The task is to find the biaxial strain in the (001) plane that gives Al3SbAs2 (Cm) a mean nearest-neighbour distance of 2.509 Å, to within 0.001 Å. The mean nearest-neighbour distance is calculated with r2SCAN in VASP 6.6.1. Calculations can be run only at the settings 0, +1, +2 and +3 %.

The first run, at 0 %, gives 2.494 Å. The value so far is too low. It is known that stretching a crystal usually moves its atoms apart. The next setting is therefore +1 %, on the side this points to. It gives 2.502 Å. By a linear estimate, the target lies at about +1.9 %. The closest setting we can use is +2 %, which gives 2.510 Å. The result falls within the tolerance around the target. The search is complete after three runs.